Which of the crystals of space group R3 that contain copper has the formation energy we want

Here's the question. We have 9 crystals of space group R3 that contain copper. Which one has a formation energy of -0.2658 eV/atom, within 0.0500 eV/atom? We calculate the formation energy with PBEsol in SIESTA, one candidate at a time. The table below shows the volume per atom for each candidate. We have these from earlier calculations.

```
candidate,volume per atom (Å³)
GaCuSiSnO6,10.3
InCuSi2O6,9.9
InCuSn2O6,12.5
ZnCuPb2O6,12.2
GaCuSi2O6,9.0
InCuGe2O6,11.0
GaCuSn2O6,11.6
Hf2InCuO6,12.4
Al4NiCu3,12.9
```

Earlier results on crystals of space group R3 that contain copper tell us something. Volumes per atom and formation energies mostly rise together there. A larger volume per atom points to a higher formation energy. That guides the search. We start with InCuSi2O6. Its formation energy comes out at -2.1330 eV/atom. Below target. Next is Al4NiCu3, whose volume per atom is larger, at 12.9 Å³. We get -0.2812 eV/atom. So this is the crystal we were looking for.